Calculations with PET-MAD-S 1.6 in UPET were used to find, among 14 crystals that contain antimony, one whose density is 3.66 g/cm³, within 0.10 g/cm³. One candidate was calculated at a time. Known values of the mean atomic mass for all candidates are listed below.

```
candidate             mean atomic mass (u)
Cu4SbAs (P4mm)                       75.14
Li3SbTe4 (Cmmm)                      81.62
K8Sb5P (Cm)                          68.04
AlGa3Sb2As2 (Amm2)                   78.69
Al3SbPN (Cm)                         41.28
GaIn3Sb4 (Cm)                       112.65
Sn2Sb2Te3S2 (Cm)                    103.10
Cu3SbS4 (Amm2)                       55.08
LiSbTe2 (R-3m)                       95.97
Ca2Sb (I4/mmm)                       67.31
Cd3SbAs (Cmme)                      106.78
Na3Li3Sb2 (P3m1)                     41.66
Al3In3Sb2AsP3 (Pmm2)                 69.73
Ga6SbAs3N2 (P3m1)                    66.07
```

The candidates were chosen with the help of earlier results for crystals that contain antimony, in which a higher mean atomic mass mostly goes together with a higher density.

The first candidate taken was Al3In3Sb2AsP3, and its density came out as 4.45 g/cm³.

To bring the result down, Cu3SbS4 was taken next, as its mean atomic mass of 55.08 u is lower. It gave 4.89 g/cm³.

Against the rule of thumb, Cu3SbS4 took the result further from the target. Evidently the mean atomic mass is not the only thing that matters, and the search went on. To bring the result down, Al3SbPN was taken next, as its mean atomic mass of 41.28 u is lower. It gave 3.71 g/cm³.

A value of 3.71 g/cm³ was obtained for Al3SbPN, which meets the target of 3.66 g/cm³. Three runs were needed in all.